We next determine the biaxial strain in the (001) plane that gives Mg3BN3 (P4/mmm) a maximum zone-centre phonon frequency without LO shift of 1767.9 cm⁻¹, within 1.0 cm⁻¹, through a series of PBEsol calculations in Quantum ESPRESSO. Runs are available at -3, -2, -1 and 0 % and at no other settings.

Beginning at 0 %, we find 1744.1 cm⁻¹. Because the first run was already at a limit of the range and came out too low, the remaining choices all fall on one side. -2 % was next in line and produced 1759.3 cm⁻¹. A straight line through the last two runs reaches the target at about -3.1 %. The nearest available setting is -3 %, which gives 1767.4 cm⁻¹. This is within the tolerance of the target value, so the search ends here after three runs.